# A target minimum direct gap among crystals that contain oxygen

The question was which of 10 crystals that contain oxygen reaches a minimum direct gap of 0.932 eV within 0.200 eV, and we answered it by calculating one candidate at a time with PBEsol in GPAW. Earlier calculations give the mean nearest-neighbour distance of each candidate, listed below.

```
candidate          mean nearest-neighbour distance (Å)
SiCO4 (P6_3mc)                                   1.406
SiGeO4 (Cc)                                      1.650
TiGeO4 (P321)                                    1.779
TiSiO4 (P2)                                      1.683
Ba2ZnTeO6 (Fm-3m)                                2.144
BaCaW2O8 (I-4)                                   1.918
Te8O (C2)                                        2.603
W2TeO9 (Cmmm)                                    1.899
SiGe2SnO8 (Pm)                                   1.870
Bi4PBrO4 (C2/m)                                  2.401
```

Earlier results for crystals that contain oxygen show that those with a larger mean nearest-neighbour distance mostly have a smaller minimum direct gap, which guides the choice among these candidates.

Starting with Bi4PBrO4, we obtain 0.212 eV. Too low, so a smaller mean nearest-neighbour distance was needed next. Ba2ZnTeO6, with a mean nearest-neighbour distance of 2.144 Å, yields 0.815 eV. This is within the tolerance, so the crystal sought has been found after two runs.